Finding the strain along [001] under uniaxial stress at which NbSi2BiO8 (I-4m2) reaches a target band gap

At which strain along [001] under uniaxial stress does the band gap of NbSi2BiO8 (I-4m2) reach 0.95 eV, within 0.01 eV? This section answers the question with PBE calculations in Quantum ESPRESSO. Calculations are available only at 0, +0.75, +1.5 and +2.25 %.

Beginning at 0 %, the calculation returns 1.12 eV. A value that is too high at the extreme setting of the range leaves only one direction open. The search continued with +0.75 % and obtained 1.07 eV. A straight line through the previous two results crosses the target at about +2.55 %. Taking the nearest available setting, +2.25 %, yields 0.95 eV. This satisfies the tolerance around the target 0.95 eV, and the search concludes after three runs.